This search asks which of 12 crystals that contain gallium reaches a mean nearest-neighbour distance of 1.8836 Å, within 0.0400 Å. The mean nearest-neighbour distance is computed for a single candidate at each step, with LDA in CP2K.

The candidates and their mean atomic mass, which is known in advance, are as follows.

| candidate | mean atomic mass (u) |
|---|---|
| Ga3InAsN3 (P3m1) | 55.12 |
| MgTi2Ga (I-4m2) | 47.44 |
| AlGaO3 (I4/mcm) | 28.94 |
| MnGaCo2 (Heusler) | 60.63 |
| Ga2In2BiSbAs2 (Pm) | 106.21 |
| Ga3P2N (P3m1) | 47.52 |
| GaB2SbN4 (Amm2) | 33.64 |
| Sc2GaInN4 (Fmmm) | 41.31 |
| GaInP2 (R-3m) | 61.62 |
| Ga2InSb3 (P3m1) | 103.26 |
| ScGa2BN4 (Cm) | 31.41 |
| V3Ga3N8 (P-6) | 33.86 |

In earlier results for crystals that contain gallium, mean atomic mass and mean nearest-neighbour distance mostly rise together: a higher mean atomic mass tends to mean a larger mean nearest-neighbour distance.

Our first calculation is for GaInP2, and it gives a mean nearest-neighbour distance of 2.5864 Å.

Too high. We move to AlGaO3, whose mean atomic mass is lower at 28.94 u, and get 1.8633 Å.

This is close enough, so the search ends with this crystal after two runs.